# Biaxial strain in the (0001) plane as a control on the in-plane stress of Cu6PtIr3 (P-6m2)

We search for the biaxial strain in the (0001) plane that brings the in-plane stress of Cu6PtIr3 (P-6m2) to 4.663 GPa, with a tolerance of 1.000 GPa. Each run uses PET-OMAD-S in UPET 0.3.1. The calculations can be set up for the following settings and no others: -2.4, -1.2, +1.2 and +2.4 %.

The search begins at -2.4 %, with a result of -13.039 GPa. It is known that more stretching needs more tensile stress. The value so far is too low, so the next run uses +1.2 %, with a result of 5.126 GPa. The value is close enough to the target, so the search ends after two runs. Interpolated between the runs, 4.663 GPa corresponds to about +1.11 %.